We seek the biaxial strain in the (0001) plane for which the calculated minimum direct gap of CdAs2O6 (P-31m) equals 2.12 eV within 0.04 eV. All runs use LDA in SIESTA. The setting can take only the values -1.5, -0.75, 0, +0.75 and +1.5 %, and each run uses one of these.

Starting at +0.75 %, the calculation gives 1.94 eV. This is too low. One run does not show which direction to take, so a second run is made at 0 %, giving 2.14 eV. The result lies within the tolerance of the target value, and the search stops after two runs. By interpolation, 2.12 eV itself corresponds to about +0.075 %.